### Locating the strain along [001] under uniaxial stress at which AlGaInAs3 (Cm) attains a given band gap

We sought the strain along [001] under uniaxial stress at which the band gap of AlGaInAs3 (Cm) reaches 0.49 eV to within 0.01 eV, using PBEsol calculations in VASP. Runs are available at -1, -0.5, 0, +0.5 and +1 % and at no other settings.

The first run was performed at 0 % and gave 0.52 eV. With the value too high and only one run available, the direction was uncertain, so a second calculation was carried out at −0.5 %. It gave 0.54 eV. This moved away from the target. We therefore turned to the opposite side and calculated at +0.5 %, obtaining 0.49 eV. With this value inside the tolerance, the search was concluded.